### Finding the biaxial strain in the (001) plane that gives HfGeO4 (Cmmm) the wanted in-plane stress

Here we search for the biaxial strain in the (001) plane that gives HfGeO4 (Cmmm) an in-plane stress of 4.55 GPa, within 1.00 GPa. Each run is a calculation with SevenNet-l3i5 in SevenNet. For this question, the runs are limited to -3, -1.5, +1.5 and +3 %. Other settings cannot be computed here.

We start at +3 % and get 9.27 GPa. The current result is too high. We can use what we know, namely that more stretching needs more tensile stress, to pick +1.5 % as the next setting. It gives 4.98 GPa. Good, that lies within the tolerance of the target value. The search ends here.